# Control of strain normal to the plane in HfTiV2O8 (P2) by biaxial strain in the (001) plane

At which biaxial strain in the (001) plane does the strain normal to the plane of HfTiV2O8 (P2) reach 1.17 %, within 0.20 %? This is answered by calculations with PBE in VASP 6.6.1. Only the settings -1.6, -0.8, +0.8 and +1.6 % can be computed.

The first run, at -1.6 %, gives 2.16 %.

The value so far is too high. Since a crystal that is stretched in a plane usually gets thinner across it, the next setting is +0.8 %, which gives -0.98 %.

A straight line through the last two runs reaches the target at about -0.84 %. The nearest available setting is -0.8 %, which gives 1.04 %.

This agrees with the target of 1.17 % to within the tolerance, which ends the search after three runs.